We have 12 crystals that contain rubidium. We want one whose effective electron mass is 0.14 mₑ, give or take 0.02 mₑ. The effective electron mass comes from PBE calculations in GPAW 26.7.0, one crystal after another. The atomic positions and cells were first relaxed with PBEsol.

From earlier calculations, the band gap of each candidate is known:

| candidate | band gap (eV) |
|---|---|
| RbLiTa2O6 (Pmm2) | 2.193 |
| CsRbInAgF6 (F-43m) | 1.856 |
| RbHSO4 (P2_1/c) | 5.747 |
| Rb2LiRhBr6 (P-3m1) | 1.430 |
| RbBiTe2 (P6_3/mmc) | 1.050 |
| Rb2Sn2BrCl5 (Cmmm) | 0.664 |
| Rb2Au2IBr5 (P1) | 0.305 |
| CsRbTeSe4 (Cm) | 0.878 |
| Rb4HfSe4 (P-43m) | 2.634 |
| CsRbSnF6 (P-3m1) | 5.566 |
| RbInS2 (I-42d) | 1.962 |
| Rb2Ge2Br3Cl3 (P-4m2) | 0.423 |

Earlier results for crystals that contain rubidium show that a larger band gap mostly goes with a larger effective electron mass. This guides the choice.

The first candidate is RbLiTa2O6. Its effective electron mass comes out at 0.48 mₑ. The result is above the target. Next: a crystal with a smaller band gap, namely Rb2Au2IBr5 (0.305 eV). Result: 0.14 mₑ. This crystal meets the target of 0.14 mₑ. The search ends after two runs.